Searching among crystals of space group R-3m for a crystal with a given maximum zone-centre phonon frequency without LO shift

Problem: which of 15 crystals of space group R-3m has a maximum zone-centre phonon frequency without LO shift of 638.30 cm⁻¹, within 20.00 cm⁻¹? I calculate the maximum zone-centre phonon frequency without LO shift with PBE in VASP 6.6.1, one candidate at a time.

From earlier calculations, the candidates have the following mean nearest-neighbour distances.

```
candidate  mean nearest-neighbour distance (Å)
ZrCdN2                                    2.30
Sc3In2N5                                  2.28
K2Sn2O3                                   2.35
RbLuO2                                    2.45
Ti2Al3                                    2.81
Na2Sn2O3                                  2.29
Sn2TeSe                                   3.10
Rb2Sn2O3                                  2.38
Hf2SiC                                    2.41
NaLi6BiO6                                 2.03
K3Au3Sb2                                  3.07
KLi6BiO6                                  2.06
Na2BrCl                                   2.90
CoPtSe2                                   2.36
InCuO2                                    1.94
```

In earlier results for crystals of space group R-3m, the maximum zone-centre phonon frequency without LO shift is mostly lower when the mean nearest-neighbour distance is larger. This tells me which candidate to try.

My first choice is NaLi6BiO6, which gives 571.89 cm⁻¹.

Since that falls short, I pick InCuO2, with the smaller mean nearest-neighbour distance of 1.94 Å. Its result is 625.86 cm⁻¹.

This is the crystal I was looking for, found after two runs.